### Searching crystals of space group C2 for a target minimum direct gap

Among 8 crystals of space group C2, we look for a minimum direct gap of 0.70 eV, with a tolerance of 0.10 eV. The minimum direct gap is calculated with PBE in VASP, one crystal after another. For each candidate the mean nearest-neighbour distance is already known from earlier calculations:

```json
[
  {"candidate": "GaAlAs2", "mean nearest-neighbour distance (Å)": 2.483},
  {"candidate": "LiAlAs2O7", "mean nearest-neighbour distance (Å)": 1.751},
  {"candidate": "Li4SiCO6", "mean nearest-neighbour distance (Å)": 1.623},
  {"candidate": "Si2SnCO8", "mean nearest-neighbour distance (Å)": 1.566},
  {"candidate": "GeTe4C", "mean nearest-neighbour distance (Å)": 2.335},
  {"candidate": "Cu6TeSCl2", "mean nearest-neighbour distance (Å)": 2.321},
  {"candidate": "SiO2", "mean nearest-neighbour distance (Å)": 1.627},
  {"candidate": "LaTa2AlO8", "mean nearest-neighbour distance (Å)": 1.935}
]
```

Earlier results for crystals of space group C2 show that those with a larger mean nearest-neighbour distance mostly have a smaller minimum direct gap. This guides the choice of candidates.

For GeTe4C, the first candidate, the minimum direct gap is 0.55 eV. Too low, so we pick a smaller mean nearest-neighbour distance. For Cu6TeSCl2, with 2.321 Å, we get 0.71 eV. So this is the crystal that matches the target of 0.70 eV, and the search ends.